The task was to set the strain along [001] under uniaxial stress so that AlCo (CsCl type) had a transverse strain of 0.4 %, within 0.1 %. Calculations with SevenNet-l3i5 in SevenNet answered it. Runs were possible only at -2, -1, +1 and +2 %.

First we tried +1 %. That gave -0.4 %. The current value was too low. The next step followed from the fact that a crystal that is stretched in one direction usually shrinks across it. We chose -2 %. It gave 0.7 %. Fitting a straight line to the last two points gave about -1.2 %. At -1 %, the nearest available setting, the value was 0.4 %. That fell within the tolerance. No further run was needed.

The table shows each run in turn, from the first to the last.

| strain (%) | transverse strain (%) |
|---|---|
| 1 | -0.4 |
| -2 | 0.7 |
| -1 | 0.4 |